# The maximum zone-centre phonon frequency without LO shift of InTe (rock salt) as a function of pressure

This section reports on a search for the pressure at which InTe (rock salt) attains a maximum zone-centre phonon frequency without LO shift of 90.3 cm⁻¹, with a tolerance of 1.0 cm⁻¹. All runs use r2SCAN in VASP 6.6.1. It should be noted that results can be obtained only at 0, 0.5, 1 and 2 GPa.

The initial run was made at 0 GPa and produced 81.6 cm⁻¹. The starting setting was the most extreme one available. Its value fell short of the target. Settings on the far side do not exist, so the search moved the other way. With 0.5 GPa, the value is 85.0 cm⁻¹.

A linear estimate from the last two results places the target at about 1.28 GPa. The run was made at 1 GPa, the closest setting available, and yielded 88.2 cm⁻¹. The last step went in the right direction but not far enough, so the next run was made further on, at 2 GPa. It gave 93.9 cm⁻¹. The available settings do not permit a result within the tolerance. The results for 1 GPa and 2 GPa, which are adjacent, bracket the target of 90.3 cm⁻¹ without either falling inside the tolerance. The setting 1 GPa comes nearest, with 88.2 cm⁻¹, and linear interpolation gives an estimate of about 1.37 GPa for the target.